**Search over biaxial strain in the (010) plane for a wanted density of MgZnO2 (Cm)**

At which biaxial strain in the (010) plane does the density of MgZnO2 (Cm) reach 4.122 g/cm³ within 0.004 g/cm³? Determined by calculations with SevenNet-0 in SevenNet 0.13.0. Of all settings, only -1, -0.5, 0, +0.5 and +1 % can be used for runs.

First run at 0 % gives 4.103 g/cm³.
As stretching a crystal usually lowers its density, a value that is too low points to -1 %. That run gives 4.142 g/cm³.
A straight line through the last two results points to about -0.49 %. The nearest setting, -0.5 %, gives 4.122 g/cm³.
The search is complete after three runs, as this result lies within tolerance.